Picking a crystal from crystals of space group Cm that contain arsenic to match a set minimum direct gap

I search 13 crystals of space group Cm that contain arsenic for a minimum direct gap of 1.2 eV, allowing 0.1 eV. One candidate at a time, I compute the minimum direct gap with PBE in GPAW. For each candidate I already know the formation energy from earlier calculations:

```
candidate     formation energy (eV/atom)
AlGa2SbAs2                        −0.304
Al3Ga2Sb3As2                      −0.249
AlIn4AsP4                         −0.314
Al3SbAs2                          −0.350
Al8Sb3As5                         −0.338
Al4InAs2P3                        −0.501
Ge2As2Te4S                        −0.024
AlGa4As5                          −0.374
Al2GaSbAs2                        −0.328
Al8GaInAs10                       −0.440
Tl6SbAsO6                         −0.809
Cs4Sb3As3                         −0.421
Al6SbAs4P                         −0.439
```

Earlier results for crystals of space group Cm that contain arsenic show that those with a higher formation energy mostly have a smaller minimum direct gap. I use this to choose the next candidate.

First I calculate Al2GaSbAs2: 0.7 eV. To bring the value up I need a lower formation energy, so I calculate Al4InAs2P3 (−0.501 eV/atom) and find 1.4 eV. I draw a straight line through the last two results. It meets the target at a formation energy near −0.452 eV/atom, so I take Al8GaInAs10, with −0.440 eV/atom, and get 1.2 eV. This is the crystal I was looking for, found after three runs.